We search 14 crystals of space group I4/mmm that contain oxygen for a mean nearest-neighbour distance of 1.8770 Å, within 0.0300 Å. Each candidate needs its own calculation. These use PBEsol in VASP.

For all candidates, the mean atomic mass is known in advance. It is listed below.

| candidate | mean atomic mass (u) |
|---|---|
| RbO2 | 39 |
| Cu4Cl2O | 49 |
| CsO2 | 55 |
| Li3SbO4 | 26 |
| Ba8Sb4H2O | 107 |
| La2FeO4 | 57 |
| NaCuO | 34 |
| YMg2PO2 | 33 |
| ZrHf2O6 | 60 |
| Cs2CuO2 | 72 |
| KO2 | 24 |
| CaO2 | 24 |
| Mn3Hg2O5 | 65 |
| Ce2BiO2 | 104 |

The choice is guided by earlier results for crystals of space group I4/mmm that contain oxygen. In those, the mean atomic mass and the mean nearest-neighbour distance mostly increase together. A higher mean atomic mass therefore points to a larger mean nearest-neighbour distance.

The first candidate is Mn3Hg2O5. Its mean nearest-neighbour distance comes out as 2.0156 Å.

We are above the target. Next is CsO2, with a lower mean atomic mass of 55 u. Its result is 1.8598 Å.

This crystal meets the tolerance. The search ends after two runs.